Adjusting the biaxial strain in the (10-10) plane to reach a target mean nearest-neighbour distance in ZnHgSeS (P3m1)

Here we search for the biaxial strain in the (10-10) plane that gives ZnHgSeS (P3m1) a mean nearest-neighbour distance of 2.492 Å, to within 0.002 Å. The calculations are done with MACE-MPA-0, using MACE. The settings available to us are limited to -3.6, -2.4, -1.2 and 0 %, so the search has to stay within these values.

We begin at −2.4 %. This first run gives 2.480 Å. Let us use what we know from physics. The current value is too low, and stretching a crystal usually moves its atoms apart. That points us toward 0 %, and the calculation gives 2.506 Å. The last two runs define a straight line, and that line reaches the target near −1.3 %. The closest setting on offer is −1.2 %. It gives 2.493 Å. We have reached 2.492 Å within the tolerance, and the search ends here.